## Searching crystals of space group P6_3/mmc for a crystal with a chosen volume per atom

This search aims to find which of 14 crystals of space group P6_3/mmc reaches a volume per atom of 11.2 Å³, to within 0.6 Å³. The calculations use BLYP+D3(BJ) in VASP 6.6.1, one crystal after another.

The mean atomic mass of all candidates is already available and is shown below.

```
candidate,mean atomic mass (u)
Al,26.98
MoS2,53.36
MoTe2,117.05
Ge,72.63
Cu,63.55
Rh,102.91
Fe2Ge,61.44
BN,12.41
Mg,24.30
MgO,20.15
SrO,51.81
ScTe,86.28
Rb,85.47
C,12.01
```

Earlier results for crystals of space group P6_3/mmc offer a useful guide: among them, a higher mean atomic mass mostly goes with a larger volume per atom. That pattern shapes the choice of which candidate to try.

The first candidate is Fe2Ge, and its volume per atom comes out at 12.0 Å³. That is too high, so the next candidate should have a lower mean atomic mass: MoS2, with 53.36 u. It gives 17.3 Å³. Contrary to the rule of thumb, MoS2 lands further from the target, a reminder that the mean atomic mass does not tell the whole story. The search continues from here. Being too high, the result points towards a lower mean atomic mass, so SrO is tried next. Its mean atomic mass is 51.81 u, and it yields 20.3 Å³. With SrO, the value went the wrong way, which shows that the mean atomic mass is not the only thing that matters. Even so, the search carries on. Since the value is above the target, the search moves to a crystal with a lower mean atomic mass, namely Al (26.98 u), which gives 15.6 Å³. The value lies above the target. A lower mean atomic mass is needed, and MgO, with 20.15 u, gives 10.8 Å³. That falls inside the tolerance, so this is the crystal the search set out to find.